For SrHfSnPbO6 (Pmmm), the pressure is adjusted until the lattice parameter c comes to 5.7057 Å, within 0.0060 Å. The lattice parameter c is calculated with MACE-MPA-0 in MACE. Runs are available only at 0, 3, 6, 9 and 12 GPa.

At 0 GPa, the first run gives 5.8300 Å.

So far the result is too high. Because pressure usually shortens the lattice parameters, the search moved to 3 GPa. That run gave 5.7951 Å.

A straight line through the last two results meets the target near 10.7 GPa. The run at 12 GPa gives 5.7060 Å.

No further runs are needed. The tolerance is met.